The goal is a volume per atom of 19.483 Å³, within 0.050 Å³, for WS2 (P6_3/mmc). The setting to adjust is the biaxial strain in the (0001) plane, and each run uses optB88-vdW in CP2K. Keep in mind that calculations are possible at 0, +1.2, +2.4 and +3.6 % only.

At 0 %, the first run gives 18.460 Å³. So far the result is too low, and it is known that stretching a crystal usually gives it more volume. The search therefore continues with +1.2 % and obtains 18.811 Å³. The last two runs, joined by a straight line, point to about +3.5 %. At +3.6 %, the nearest setting available, the result is 19.516 Å³. That is close enough to 19.483 Å³: +3.6 % gives 19.516 Å³, and three runs were needed.